We search for the pressure that brings the lattice parameter c of TaNbAsP (Imm2) to 11.41 Å. The tolerance is 0.01 Å. All runs use PBE in VASP. The settings available for runs are 0, 2.5, 5, 7.5 and 10 GPa, and no others.

First run: at 0 GPa, the value is 11.61 Å.

The value so far is too high. We know that pressure usually shortens the lattice parameters. This points to 2.5 GPa as the next setting. It gives 11.54 Å.

The last two runs, joined by a straight line, hit the target near 7.1 GPa. The closest available setting is 7.5 GPa, which gives 11.40 Å.

This falls within the tolerance of the target value, 11.41 Å. The search ends after three runs.

The following table collects every run, in order of execution.

```
pressure (GPa)  c (Å)
0               11.61
2.5             11.54
7.5             11.40
```